Using r2SCAN+rVV10 in the unnamed plane-wave code, we calculate the minimum direct gap of 9 crystals of space group C2/m one at a time until one reaches 1.81 eV, within 0.20 eV.

Each candidate's mean nearest-neighbour distance is known from earlier calculations. These values are shown below.

```
candidate,mean nearest-neighbour distance (Å)
Lu2Pb2O7,2.073
Lu2Si2O7,1.729
As2Se3,2.484
Sc4BN5,2.074
HfPtS4,2.439
Y2Si2O7,1.738
Sc4InN5,2.222
LiNbO3,1.974
GeSn3O8,1.956
```

Among crystals of space group C2/m, a larger mean nearest-neighbour distance has mostly gone together with a smaller minimum direct gap in earlier results, and the search makes use of this.

A first calculation on HfPtS4 yields 1.07 eV.

This is too low, so a crystal with a smaller mean nearest-neighbour distance is chosen next: Sc4InN5, with a mean nearest-neighbour distance of 2.222 Å. It gives 1.65 eV.

The search thus ends with this crystal, which matches the target of 1.81 eV within the tolerance. In total it took two runs.